# Screening of crystals of four elements for a specified mean nearest-neighbour distance

To find which of 14 crystals of four elements reaches a mean nearest-neighbour distance of 2.7170 Å to within 0.0400 Å, candidates were calculated in turn using PBE as implemented in SIESTA. For all candidates, the mean atomic mass is known beforehand, as shown below.

```
candidate            mean atomic mass (u)
CrRe2MoO12 (I4/mmm)                 44.52
TiTa2V5C4 (P3m1)                    59.38
CsLiMoO4 (Cm)                       42.83
Ta2NbCN2 (P-6m2)                    82.47
ZnNiAuPd (F-43m)                   106.87
NiPtSiGe (Pmc2_1)                   88.62
ZnAg2GeS4 (I-42m)                   60.25
Mg2Pb2Te3Se (Fmm2)                 115.60
Li2Al4NiPt (R-3m)                   46.95
Ni3RuSi2Ge2 (Pm)                    59.82
Ga2B3SbN6 (P3m1)                    31.47
YCd4AsO4 (P4/mmm)                   67.75
BaZrCuO4 (I4mm)                     50.87
Hf2SiGeO8 (I-4)                     48.81
```

The choice was guided by earlier results for crystals of four elements, in which a higher mean atomic mass usually accompanied a larger mean nearest-neighbour distance.

The first candidate is BaZrCuO4, whose mean nearest-neighbour distance comes out as 2.1150 Å. The value being too low, the search turns to ZnNiAuPd, which has a higher mean atomic mass (106.87 u). Its calculated value is 2.6460 Å. A straight line through the last two results puts the target at a mean atomic mass of about 114.36 u. Of the remaining candidates, Mg2Pb2Te3Se comes closest with 115.60 u, and it gives 2.8174 Å. The search ended without a match. Taken together, the results and the rule that guided the search place the sought crystal at a mean atomic mass between 106.87 u and 115.60 u, yet none of the remaining candidates falls within that interval. The closest value obtained was that of ZnNiAuPd, at 2.6460 Å.